We look for the shear strain between [0001] and [11-20] that brings the minimum direct gap of AlAs (wurtzite) to 3.075 eV, to within 0.008 eV, calculating with GLLB-SC in GPAW 26.7.0. All structures used here had first been relaxed with PBEsol. The settings available for the runs were 0, +1.5, +3 and +4.5 %, and no others.

At +4.5 %, the first calculation gives 2.980 eV. Because the starting setting was already at the edge of the range, a result that is too low leaves the search with only one direction to move in. Trying +1.5 % next gives 3.124 eV.

From the last two runs, a linear estimate gives about +2.5 %. We take the nearest available setting, +3 %, and obtain 3.076 eV. The result is within the tolerance, so the search is complete after three runs in total.